We seek the shear strain between [100] and [001] at which SiGeO4 (I-4) has a minimum direct gap of 8.488 eV, to within 0.010 eV. The minimum direct gap is calculated with GLLB-SC using GPAW 26.7.0. All structures had been relaxed with HSE06 before these calculations were made. Consider only 0, +1.8, +3.6 and +5.4 %, since runs at any other setting are not possible here.

The run at 0 % returns 8.559 eV. The first value is too high, and it was obtained at an end of the range. Only one direction is left. Setting +3.6 % gives 8.513 eV. A straight line through the last two runs reaches the target at about +5.6 %. The nearest available setting is +5.4 %, which gives 8.459 eV. Result. Between +3.6 % and +5.4 % there is no further setting, and the target 8.488 eV lies between their results. Neither is within the tolerance. The best available choice is +3.6 %, which gives 8.513 eV. Interpolating linearly, the target corresponds to about +4.4 %.

All runs are tabulated below in the order performed.

<table>
<tr><th>strain (%)</th><th>minimum direct gap (eV)</th></tr>
<tr><td>0</td><td>8.559</td></tr>
<tr><td>3.6</td><td>8.513</td></tr>
<tr><td>5.4</td><td>8.459</td></tr>
</table>